Setting the density of Mn2TeSe (P4/mmm) by varying the strain along [001] under uniaxial stress

Sought: the strain along [001] under uniaxial stress that brings the density of Mn2TeSe (P4/mmm) to 5.920 g/cm³, within 0.010 g/cm³. Each run uses r2SCAN in GPAW. Only the settings -3, -1.5, 0, +1.5 and +3 % are available for calculation, and no values in between can be run.

First, 0 %: the run gives 5.869 g/cm³. It is known that stretching a crystal usually lowers its density. Because the current value is too low, the next run used -3 % and obtained 5.960 g/cm³.

The last two runs, joined by a straight line, point to about -1.7 %. At -1.5 %, the nearest available setting, the result is 5.916 g/cm³. This meets the target. The answer is -1.5 %, with 5.916 g/cm³, found in three runs.